We determine, with HSE06@PBE in GPAW, the strain along [110] under uniaxial stress at which ZrHfN2F2 (P-4m2) attains a minimum direct gap of 5.19 eV to within 0.03 eV. The calculations use structures previously relaxed with PBEsol. Calculations are available only at 0, +1, +2 and +3 %.

A first calculation at 0 % yields 5.36 eV. The first run, at an extreme setting, gave a value too high, so only settings on one side remain. +1 % is next and gives 5.27 eV. A straight line through the last two runs reaches the target at about +1.9 %. The nearest available setting, +2 %, gives 5.14 eV. No setting meets the target of 5.19 eV. It lies between the results for the neighbours +1 % and +2 %, both outside tolerance. +2 % comes closest, at 5.14 eV, and a straight line between the two gives about +1.6 %.

Below, each run is listed in the order in which it was made.

```
strain (%)  minimum direct gap (eV)
0                              5.36
1                              5.27
2                              5.14
```